Task: find the share of Al replaced by In at which the longitudinal speed of sound of AlP (zinc blende) reaches 6.00 km/s, within 0.20 km/s. Each run calculates the longitudinal speed of sound with PBEsol in GPAW. The available settings are 0, 25, 50, 75 and 100 %. Runs at other settings are not possible.

A first run at 25 % yields 6.68 km/s.

This is too high, and one run does not show which way to go, so a second run is made at 50 %. It gives 5.87 km/s.

This meets the target 6.00 km/s within the tolerance. The search ends here, after two runs.

By interpolation, the setting for exactly 6.00 km/s is about 46.0 %.